## Searching among crystals of four elements for a wanted volume per atom

Which of 9 crystals of four elements has a volume per atom of 12.55 Å³, within 0.50 Å³? We calculate the volume per atom with SevenNet-l3i5 in SevenNet, one candidate at a time. Here is the mean atomic mass of each candidate, known before the search begins.

<table>
<tr><th>candidate</th><th>mean atomic mass (u)</th></tr>
<tr><td>NaLaHf2O6 (Fm-3m)</td><td>61.5</td></tr>
<tr><td>YSc6AlN8 (Pm)</td><td>31.1</td></tr>
<tr><td>TaVMoC3 (P3m1)</td><td>60.6</td></tr>
<tr><td>HfTiSi2O8 (Imm2)</td><td>34.2</td></tr>
<tr><td>NaTaS2O (P4/mmm)</td><td>56.8</td></tr>
<tr><td>LaZrNO2 (Pmma)</td><td>55.2</td></tr>
<tr><td>Sc2Ge3Te3Se3 (C2/m)</td><td>84.3</td></tr>
<tr><td>InAgTeS (R3m)</td><td>95.6</td></tr>
<tr><td>Sr2BiSbO6 (C2/m)</td><td>60.2</td></tr>
</table>

When we look at earlier results for crystals of four elements, a higher mean atomic mass tends to go with a larger volume per atom. That gives us a sensible way to choose.

To begin, we take HfTiSi2O8, which gives 9.87 Å³. We are below the target, so we go to NaTaS2O, whose mean atomic mass of 56.8 u is higher. This gives 18.69 Å³. Too high. The next candidate should have a lower mean atomic mass, so we take LaZrNO2, at 55.2 u, and get 14.81 Å³. The search is now finished, and it has not found the crystal we were after. From the rule behind the search and the values computed so far, the mean atomic mass should fall between 34.2 u and 55.2 u. Checking the remaining candidates shows that none of them is in this range. The nearest result came from LaZrNO2, at 14.81 Å³.